### Screening crystals of space group I-42d for a target minimum direct gap

The search covers 11 crystals of space group I-42d for a minimum direct gap of 0.702 eV ± 0.100 eV. Each candidate is calculated separately with BEEF-vdW in VASP. The candidates and their mean nearest-neighbour distances, from earlier calculations:

```
candidate  mean nearest-neighbour distance (Å)
AlAgS2                                   2.360
GaCuS2                                   2.329
AgGaS2                                   2.391
CuBiS2                                   2.464
SiO2                                     1.625
CdSiP2                                   2.352
Hf2GeN4                                  1.932
LiGaS2                                   2.342
SnO2                                     1.977
ScCuS2                                   2.392
CdGeP2                                   2.427
```

The choice is guided by earlier results for crystals of space group I-42d: where the mean nearest-neighbour distance is larger, the minimum direct gap is mostly smaller.

The first candidate is SnO2, with a minimum direct gap of 2.220 eV. The value is too high. GaCuS2, whose mean nearest-neighbour distance is larger at 2.329 Å, gives 0.734 eV. The target is met within the tolerance, and this crystal ends the search.